For NaTaSO2 (P4/mmm), the biaxial strain in the (110) plane is varied until the volume per atom equals 15.236 Å³ within 0.040 Å³. Each run uses MACE-MPA-0+D3(BJ) in MACE. Only the settings -2, -1, 0, +1 and +2 % are accessible to the calculations.

Run 1 is made at 0 %. Result: 15.470 Å³. With the result too high, the search turns to the side indicated by physics: stretching a crystal usually gives it more volume. Accordingly, -1 % is run next and returns 15.263 Å³. This meets the target of 15.236 Å³ within the tolerance, and the search is complete after two runs.